Exercise: screening crystals that contain bismuth by band gap

Problem: among 12 crystals that contain bismuth, find one with a band gap within 0.06 eV of 1.87 eV. Method: WC, in FLEUR, calculating one candidate after another. A relaxation with PBEsol preceded these calculations and provided the crystal structures.

The table below lists the candidates with their mean atomic mass, which is already known.

\begin{tabular}{lrr}
\hline
candidate & structure & mean atomic mass (u) \\
\hline
Bi2TeO2 & I4/mmm & 116 \\
KLiBi2O6 & R32 & 56 \\
CaMg2BiP & P3m1 & 66 \\
NaZr2BiO6 & P4/mmm & 51 \\
PtBi2 & P31m & 204 \\
MgCuBi & P4/nmm & 99 \\
AgBiS2 & R-3m & 95 \\
Nb6AlBi & Pm-3 & 99 \\
KBiS2 & R-3m & 78 \\
TiRuBi2O6 & R-3 & 66 \\
TlBiTe2 & R-3m & 167 \\
NiBi & NiAs type & 134 \\
\hline
\end{tabular}

We can be guided by a trend seen before in crystals that contain bismuth: those with a higher mean atomic mass mostly have a smaller band gap. We start with MgCuBi. The calculation gives 0.00 eV. We are below the target, so we move to NaZr2BiO6, with a lower mean atomic mass of 51 u. Its result is 1.87 eV. Since this crystal meets the target, the search is finished after two runs.